**Choosing the biaxial strain in the (0001) plane that gives Co5Cu3 (R-3m) a target density**

The biaxial strain in the (0001) plane is varied until the density of Co5Cu3 (R-3m) lies within 0.010 g/cm³ of 9.277 g/cm³. The density is obtained with PBEsol in VASP 6.6.1. Only the settings 0, +0.75, +1.5 and +2.25 % are available for calculation.

The first run, at +2.25 %, gives 9.093 g/cm³. The last result was too low. The relevant physical fact is that stretching a crystal usually lowers its density. Accordingly, +1.5 % was chosen next. This run gave 9.186 g/cm³. A straight line through the last two runs reaches the target at about +0.77 %. The nearest available setting is +0.75 %, which gives 9.282 g/cm³. This is within the tolerance. The search is complete.